AlGa5P6 (Cm): finding the right biaxial strain in the (001) plane for a target band gap

We want the band gap of AlGa5P6 (Cm) at 0.99 eV, within 0.03 eV, and need the biaxial strain in the (001) plane that gets us there. Method: PBEsol, program: ABINIT 10.8.3. The available settings are limited to 0, +1.5, +3 and +4.5 %, and the answer must be sought among these.

At 0 % the first run comes out at 1.38 eV. Since the first run already used an extreme setting and its value was too high, the search can only move one way. +1.5 % is next and gives 1.19 eV. Drawing a straight line through the last two points puts the target near +3.1 %. So next is +3 %: 0.99 eV. That is within the tolerance, so the search stops here after three runs.